Searching crystals of space group Pmmn for a desired Young's modulus

Our target is a Young's modulus of 124.05 GPa, within 20.00 GPa, among 15 crystals of space group Pmmn. Candidates are calculated one at a time with MACE-MPA-0 in MACE 0.3.16. Each candidate's volume per atom is already available from earlier calculations, and we list these values here.

| candidate | volume per atom (Å³) |
|---|---|
| Cs3AgGe4 | 38.4 |
| CoNiIr2Ru4 | 13.4 |
| Cs3CuGe4 | 36.5 |
| Zr2HfN3 | 12.0 |
| HfNb3Ge4 | 17.4 |
| TiNi2Ge | 12.7 |
| Au3Pd3Ir4 | 15.6 |
| Gd4BiSbO4 | 20.7 |
| Cu3Sn | 14.4 |
| MgCdO2 | 11.7 |
| AuPd3Pt | 16.0 |
| MgCo2O4 | 10.0 |
| HfNbN2 | 11.2 |
| TiAlN2 | 9.1 |
| HfNb3C4 | 11.6 |

For crystals of space group Pmmn, earlier results indicate that the Young's modulus is mostly lower where the volume per atom is larger. We rely on this when choosing candidates. We begin with Cs3CuGe4, whose Young's modulus comes out at 21.37 GPa. The value lies below the target, so we move to HfNb3Ge4, whose smaller volume per atom of 17.4 Å³ should help. It gives 132.01 GPa. The result falls within the tolerance, so this is the crystal the search was after.